## Adjusting pressure to reach a chosen volume per atom in ZrTi (CsCl type)

Aim: find the pressure at which the volume per atom of ZrTi (CsCl type) reaches 19.054 Å³, within 0.100 Å³. Calculations with PBE in VASP answer this. Runs are possible only at 0, 5, 10 and 15 GPa.

Start at 0 GPa. The run gives 19.952 Å³. The value so far is too high. Since pressure lowers the volume per atom, the next setting is 5 GPa. It gives 19.008 Å³. This is within the tolerance. The search ends. Interpolation between the runs puts exactly 19.054 Å³ at about 4.76 GPa.